We calculate the density of 16 crystals of space group I-4m2 one by one with PET-OMAD-S in UPET until one reaches 4.01 g/cm³ within 0.20 g/cm³. The mean atomic mass of each candidate is already known and appears in the following table.

| candidate | mean atomic mass (u) |
|---|---|
| Zn2CdSe2S | 72 |
| Ga7SbAs6 | 76 |
| Ge2SnPb2C | 115 |
| Ga2CuPSe2 | 65 |
| Al2Ga3P5 | 42 |
| SrZnPdGe2 | 81 |
| B3PN2 | 15 |
| InSi | 71 |
| Al2Ga2InP5 | 46 |
| In3As2P | 88 |
| In5AsP4 | 77 |
| CdHg2Te3 | 149 |
| AlIn4As5 | 86 |
| Be2HgTe2Se | 92 |
| Cd3Hg2Se5 | 113 |
| AlIn6Sb7 | 112 |

Earlier results establish a rule that holds for crystals of space group I-4m2: the mean atomic mass and the density mostly rise together. This rule steers the search.

1. We begin with SrZnPdGe2, which gives 6.98 g/cm³.
2. To bring the result down, we take a crystal with a lower mean atomic mass, namely B3PN2 at 15 u. Its result is 3.34 g/cm³.
3. A straight line through the last two results puts the target at a mean atomic mass of about 27 u. Of the remaining candidates, Al2Ga3P5 comes closest, with 42 u, and gives 3.43 g/cm³.
4. The value falls short of the target, so we move to Al2Ga2InP5, whose mean atomic mass of 46 u is higher. It gives 3.62 g/cm³.
5. This is too low, so we turn to a crystal with a higher mean atomic mass: Ga2CuPSe2, with 65 u, which gives 5.17 g/cm³.

None of the untried candidates has a mean atomic mass between 46 u and 65 u, the range in which the results so far and the search rule place the wanted crystal. The search therefore ends after five runs without finding it. The closest value belongs to Al2Ga2InP5, at 3.62 g/cm³.